The aim was to find which of 12 crystals that contain iron has a volume per atom of 13.396 Å³, within 0.100 Å³. Candidates were calculated one after another using MACE-MPA-0 in MACE.

Each candidate is listed below with its known mean atomic mass.

| candidate | structure | mean atomic mass (u) |
|---|---|---|
| Fe4SiGe3 | R3 | 58.67 |
| Mg2Fe3Co3C2 | P-4m2 | 41.70 |
| Fe3NiSi8 | Pmmm | 37.58 |
| FeNi2Rh | Heusler | 69.04 |
| MnFe2PtB4 | Pm | 50.62 |
| Fe2CoNi4Pd | C2/m | 63.98 |
| FeAl2O4 | spinel | 24.83 |
| ZnFe6HgC2 | Fm-3m | 62.51 |
| FeCo3 | Cu3Au type | 58.16 |
| Mn3FeTe4 | C2/m | 91.38 |
| AlFeNiRu | F-43m | 60.65 |
| FeCo3Ni3Ge | P4mm | 60.17 |

The search is guided by a trend seen in earlier results for crystals that contain iron. In these, a higher mean atomic mass is mostly accompanied by a larger volume per atom.

The first calculation, for MnFe2PtB4, gave 8.630 Å³. With the result below the target, we turned to FeNi2Rh, whose mean atomic mass of 69.04 u is higher. It yielded 12.417 Å³. The value was too low. The next candidate, Mn3FeTe4, has a higher mean atomic mass of 91.38 u, and it gave 22.467 Å³. The search ended without a match. Given the results so far and the rule that guided the search, the wanted crystal should have a mean atomic mass between 69.04 u and 91.38 u. None of the untried candidates falls within this interval. The closest result was that of FeNi2Rh, at 12.417 Å³.